Which of 13 crystals of space group Cm has a mean nearest-neighbour distance of 2.44 Å, within 0.03 Å? We calculate the mean nearest-neighbour distance for one candidate at a time with AM05 in VASP 6.6.1. As a guide, here is the known mean atomic mass of every candidate.

```json
[
  {"candidate": "Y2Sc3AlN6", "mean atomic mass (u)": 35.31},
  {"candidate": "Ge3SnTe4", "mean atomic mass (u)": 105.88},
  {"candidate": "In2SiGeO7", "mean atomic mass (u)": 40.21},
  {"candidate": "Ga2SiGeO7", "mean atomic mass (u)": 32.01},
  {"candidate": "MgCdTeS", "mean atomic mass (u)": 74.09},
  {"candidate": "Si5Ge3Sn4", "mean atomic mass (u)": 69.43},
  {"candidate": "HfSn3Se2S6", "mean atomic mass (u)": 73.74},
  {"candidate": "Ga3InSb2AsP", "mean atomic mass (u)": 84.18},
  {"candidate": "InTlN2", "mean atomic mass (u)": 86.80},
  {"candidate": "AlGaW2S8", "mean atomic mass (u)": 60.07},
  {"candidate": "SnGeSiC", "mean atomic mass (u)": 57.86},
  {"candidate": "Al2SiGeO7", "mean atomic mass (u)": 24.24},
  {"candidate": "Mg2TeS", "mean atomic mass (u)": 52.07}
]
```

A guide for crystals of space group Cm: when the mean atomic mass is higher, the mean nearest-neighbour distance is mostly larger. Earlier results show this.

1. Starting with AlGaW2S8, we obtain 2.32 Å.
2. That is too low. So we take a crystal with a higher mean atomic mass: Si5Ge3Sn4, at 69.43 u. It gives 2.45 Å.

This crystal fits. No further candidate is needed.